Target phonon-limited hole mobility at 300 K normal to the strained plane for ZnCdTeSe (Pmm2) and the biaxial strain in the (001) plane that yields it

Question: at which biaxial strain in the (001) plane does the phonon-limited hole mobility at 300 K normal to the strained plane of ZnCdTeSe (Pmm2) reach 71.6 cm²/(V s), within 0.7 cm²/(V s)? Calculations with r2SCAN in VASP 6.6.1 answer it. Mobilities combine HSE06 bands (VASP) with GGA electron–phonon couplings (Quantum ESPRESSO). Runs are available only at 0, +1, +2 and +3 %.

The first run is at 0 %. It gives 81.1 cm²/(V s). The first run sat at an extreme setting and came out too high. That leaves settings on one side only. +1 % is next. It gives 75.3 cm²/(V s).

By a straight line through the last two results, the target lies near +1.6 %. So the next run is at +2 %. It gives 71.4 cm²/(V s). This meets the target of 71.6 cm²/(V s). No further runs.